This section follows a search among 13 films with (001) faces for an electron affinity of 2.28 eV, within 0.10 eV, in which the candidates are calculated one at a time with HSE06@PBE in GPAW 26.7.0. It should be said that the structures were not relaxed in these calculations but had been relaxed beforehand with PBEsol. The table below gives the band gap of every candidate, taken from earlier calculations.

```
candidate,crystal structure,film,band gap (eV)
LiInO2(001),I4_1/amd,9.3 Å,2.31
GaAlN2(001),–,"8 Å, Al at the surface",3.44
ZrO2(001),–,"8 Å, Zr at the surface",4.97
Si2Te3O10(001),–,"9 Å, Si at the surface",4.93
LiF(001),rock salt,4.0 Å,8.70
ZrS2(001),P2_1/c,12.4 Å,2.02
NaCl(001),rock salt,14.0 Å,6.38
Zn2Te3O8(001),C2/c,11.5 Å,4.81
ZnP2(001),P4_32_12,18.4 Å,2.13
BaCl2(001),Pnma,4.7 Å,7.13
Na2SO4(001),Fddd,6.2 Å,6.47
Ba2ZrO4(001),I4/mmm,20.2 Å,4.18
NaF(001),rock salt,6.9 Å,7.68
```

Earlier results for films with (001) faces show that those with a larger band gap mostly have a smaller electron affinity. This guides the choice among the candidates.

The first candidate is ZrO2(001), whose electron affinity comes out as 1.42 eV.

As the last result is too low, we move to GaAlN2(001), whose band gap is smaller at 3.44 eV, and obtain 2.26 eV.

The value lies within the tolerance, so this is the crystal the search was meant to find.